### Finding the biaxial strain in the (100) plane that gives Ge5SnN8 (Pm) a set minimum direct gap

The minimum direct gap of Ge5SnN8 (Pm) depends on the biaxial strain in the (100) plane. We look for the setting that gives 1.306 eV, within 0.008 eV. Each run uses PBEsol in CP2K. We take the structures as relaxed with PBE. The runs exist for -1, -0.5, 0, +0.5 and +1 %, and for no other settings.

At +0.5 % the calculation gives 1.263 eV. The value is too low. One run does not show which way to go, so we try -0.5 %. It gives 1.349 eV.

The linear estimate from the last two runs is about 0.00 %. The nearest setting we can use is 0 %. The result is 1.309 eV. This meets the target of 1.306 eV. The search ends.